The question for YTaNbAlO8 (P2) is at which strain along [010] under uniaxial stress its density reaches 6.067 g/cm³, within 0.004 g/cm³. We answer it with PBE calculations in VASP 6.6.1. The settings available for runs are -1, 0, +1 and +2 %, and only those.

Starting point: 0 %, which gives 6.091 g/cm³. So far the result is too high. We know that stretching a crystal usually lowers its density, so that points to +1 % as the next setting. It gives 6.065 g/cm³. That is inside the tolerance, so the search stops here after two runs. Interpolated between runs, the setting for exactly 6.067 g/cm³ comes to about +0.92 %.